We look for a volume per atom of 21.90 Å³, within 0.80 Å³, among 12 crystals of four elements. Each candidate is calculated in turn with PET-MAD-S 1.6 in UPET. The mean atomic mass of each candidate is already known and is listed below.

| candidate | structure | mean atomic mass (u) |
|---|---|---|
| K2AgWBr6 | Fm-3m | 84.93 |
| Ni7PdSi4Ge4 | Pm | 57.51 |
| Cs2AuSbCl6 | P4/mmm | 79.72 |
| Li2AlCuAs2 | R3m | 42.38 |
| ZrTi2WGe4 | I-4m2 | 82.66 |
| GaIn2Sb2P | Cm | 95.64 |
| InBBiAs | R3m | 102.38 |
| LiTa2InN4 | I-4m2 | 67.46 |
| AlInSbN | R3m | 69.39 |
| InCd2AgS4 | Pmn2_1 | 71.97 |
| Zr2TaNbN4 | P-6m2 | 64.04 |
| Al4Bi2SbP | I-42m | 84.83 |

Earlier results for crystals of four elements show that those with a higher mean atomic mass mostly have a larger volume per atom. This guides the choice of the next candidate. For K2AgWBr6, the first candidate, the result is 31.05 Å³. Since the value lies above the target, we take Zr2TaNbN4, whose mean atomic mass is lower at 64.04 u. Its result is 11.26 Å³. From the last two results, a straight line meets the target at a mean atomic mass of roughly 75.27 u. Among those left, InCd2AgS4 is nearest with 71.97 u, and its result is 25.02 Å³. A linear estimate through the last two points gives a mean atomic mass of about 70.17 u. The remaining crystal closest to that is AlInSbN, at 69.39 u. It comes out at 21.57 Å³. That matches the target 21.90 Å³ within the tolerance, and the search ends after four runs.